# Search over number of layers for a wanted minimum direct gap of MgCl2 (R-3m)

Calculations with HSE06@PBE in GPAW 26.7.0 were used to find the number of layers at which MgCl2 (R-3m) has a minimum direct gap of 7.46 eV, within 0.02 eV. The crystal structures had been relaxed with PBE+D3(BJ) before these calculations were made. Calculations are restricted to the settings 1, 2, 3 and 4 layers, and no others can be run.

A first run was made at 2 layers and gave 7.34 eV.

Too low a value was obtained, and one run does not show which way to go. A second run at 4 layers gave 7.12 eV.

The direction was wrong, so the search turned to the other side, to 1 layer, which gave 7.45 eV.

The target of 7.46 eV is met within the tolerance, so no further runs were needed.